### Search over biaxial strain in the (001) plane for the target band gap of Ge2Sn2Se3S (Pm)

This search looks for the biaxial strain in the (001) plane at which the band gap of Ge2Sn2Se3S (Pm) comes to 1.45 eV, within 0.02 eV, using HSE06@PBE in GPAW 26.7.0. All calculations use structures relaxed beforehand with r2SCAN+rVV10. Only the settings -1.5, 0, +1.5 and +3 % are available for runs.

The search begins at 0 %, with a result of 1.23 eV.
The first result falls short of the target, but one point does not fix the direction. A run at +3 % gives 1.45 eV.
The target of 1.45 eV is met within the tolerance, so no further run is needed.